# Target maximum atomic spin moment for ZrTi3CrN5 (I4mm): search over biaxial strain in the (001) plane

The question for ZrTi3CrN5 (I4mm) is which biaxial strain in the (001) plane gives a maximum atomic spin moment of 1.975 μB within 0.007 μB. Runs with PBEsol in Quantum ESPRESSO 7.5 settle it. The setting can take the values -2.4, -1.6, -0.8 and 0 %, and runs at intermediate settings are not possible.

We start at -1.6 % and obtain 1.952 μB. The result falls short of the target. To find the direction, we run at 0 % and obtain 2.025 μB. The straight line through the last two results meets the target at roughly -1.10 %. Running at the nearest setting, -0.8 %, gives 1.989 μB. The search ends without a match. Settings -1.6 % and -0.8 % are neighbours, and their results enclose 1.975 μB, yet both fall outside the tolerance. Closest is -0.8 % at 1.989 μB. Linear interpolation puts the target near -1.10 %.

Below, the runs described above are listed in the sequence in which they were made.

```
strain (%),max. spin moment of an atom (μB)
-1.6,1.952
0,2.025
-0.8,1.989
```